## Matching a desired substitution energy within a set of lead-doped crystals

This search goes through 11 lead-doped crystals to find one with a substitution energy of 4.3 eV within 0.2 eV. The calculations use PBEsol in VASP 6.6.1, one crystal at a time. Previous calculations have established the distance to the site's neighbours of each candidate. These values are collected here.

\begin{tabular}{lrrr}
\hline
candidate & crystal structure & defect & mean distance to neighbours (Å) \\
\hline
ScAlGa2N4 & P-42m & Pb-doped, cell of 32 atoms & 2.293 \\
BiSbTe3 & – & Pb-doped, sheet, cell of 20 atoms & 3.166 \\
ZrMoN2 & P-6m2 & Pb-doped, cell of 36 atoms & 2.497 \\
KNa2BN2 & I4/mmm & Pb-doped, cell of 30 atoms & 2.664 \\
Al3GaSb3As & R3m & Pb-doped, cell of 32 atoms & 2.891 \\
TaNbC2 & P-6m2 & Pb-doped, cell of 36 atoms & 2.501 \\
ScInN2 & P4/mmm & Pb-doped, cell of 32 atoms & 2.433 \\
InBr & Cmcm & Pb-doped, cell of 24 atoms & 3.267 \\
NaBr & rock salt & Pb-doped, cell of 32 atoms & 3.127 \\
Ag3SbS3 & R3c & Pb-doped, cell of 28 atoms & 2.711 \\
Ag2BrCl & R-3m & Pb-doped, cell of 28 atoms & 2.954 \\
\hline
\end{tabular}

The choice of candidates is guided by earlier results for lead-doped crystals, in which a larger distance to the site's neighbours mostly came with a lower substitution energy.

Starting with Pb-doped KNa2BN2, we obtain a substitution energy of 2.8 eV.

That is below the target, so we choose Pb-doped ScInN2, whose distance to the site's neighbours of 2.433 Å is smaller. It gives 6.5 eV.

From a linear estimate through the last two results, the target lies near a distance to the site's neighbours of 2.570 Å. The closest remaining candidate is Pb-doped TaNbC2, at 2.501 Å, which gives 4.3 eV.

This crystal therefore meets the requirement, which completes the search.